# Determination of the strain along [001] under uniaxial stress at which Hf4Si2GeSnO16 (P-4m2) attains a specified minimum direct gap

This record addresses the following question: at which strain along [001] under uniaxial stress does the minimum direct gap of Hf4Si2GeSnO16 (P-4m2) reach 3.84 eV, within 0.02 eV? The answer is determined by calculations with PBE in CP2K. The geometries used here were obtained from an earlier relaxation with PBEsol. Results exist for the settings -1.6, -0.8, 0, +0.8 and +1.6 % only. Intermediate settings were not computed.

The search begins at 0 %, where the result is 3.81 eV.

The result lies below the target. To establish the direction, a second calculation is performed at +0.8 %, which yields 3.73 eV.

The last step went the wrong way. A run on the other side, at −0.8 %, gives 3.89 eV.

The closest result, 3.81 eV, was obtained with 0 %, but it is not within the tolerance. Neither is the result of the neighbouring setting. The two settings, −0.8 % and 0 %, give values on either side of 3.84 eV, and a linear estimate places the target at approximately −0.30 %.